**Adjusting the share of Hf replaced by Nb to reach a target lattice parameter a in HfTe2 (CdI2 type)**

For HfTe2 (CdI2 type), we want to find the share of Hf replaced by Nb at which the lattice parameter a comes to 3.74 Å, within 0.01 Å. We answer this with calculations using rev-vdW-DF2 in VASP 6.6.1. To answer this, we work with a short list of settings: 0, 33.3, 66.7 and 100 %. No other settings can be used for the runs.

To start, we run the calculation at 33.3 %. It gives 3.83 Å.

The value is above the target. With only one result, we do not yet know which direction lowers it, so we try 66.7 % next and get 3.74 Å. This is close enough to the target of 3.74 Å, so the search ends after two runs.